The question is at which biaxial strain in the (001) plane the volume per atom of InB3N4 (P-43m) reaches 8.24 Å³, within 0.01 Å³. Calculations with PBE in VASP 6.6.1 answer it. Each run must use one of the settings -0.75, 0, +0.75 and +1.5 %.

The search starts at 0 %. The value there is 8.16 Å³. The value so far is too low. It is known that stretching a crystal usually gives it more volume. The next setting is chosen on the side this points to. That setting is +0.75 %. It gives 8.24 Å³. This is close enough to the target. No further runs are needed.